### Finding a crystal with a chosen bulk modulus among crystals that contain tellurium

The aim is to find which of 8 crystals that contain tellurium has a bulk modulus of 24.52 GPa to within 1.00 GPa. Candidates are taken one at a time and calculated with MACE-MPA-0 in MACE. From earlier calculations, the volume per atom of each candidate is already known. The values are listed below.

| candidate | structure | volume per atom (Å³) |
|---|---|---|
| Cr2NiTe4 | C2/m | 22.988 |
| GaTlTeSe | C2 | 32.093 |
| MnCdTeSe | I-4m2 | 31.327 |
| In2TeS | R-3m | 27.149 |
| Li2CdSiTe4 | I-4 | 31.714 |
| Cs8TeSeS2 | C2/m | 50.580 |
| MnZnTe2 | P-3m1 | 24.546 |
| Ge4Te3Se | P4/mmm | 25.967 |

In crystals that contain tellurium, as earlier results show, the bulk modulus mostly decreases as the volume per atom becomes larger. This served as our guide in the search.

We start with Ge4Te3Se, which gives 51.66 GPa.

Since the value is too high, the next choice is GaTlTeSe, with a larger volume per atom of 32.093 Å³. Its result is 13.57 GPa.

A linear estimate from the last two results gives a volume per atom of about 30.332 Å³. The closest remaining candidate is MnCdTeSe, at 31.327 Å³. It gives 38.68 GPa.

To bring the value down, we take Li2CdSiTe4, which has a larger volume per atom (31.714 Å³). This gives 24.25 GPa.

This crystal therefore meets the requirement, which completes the search after four runs.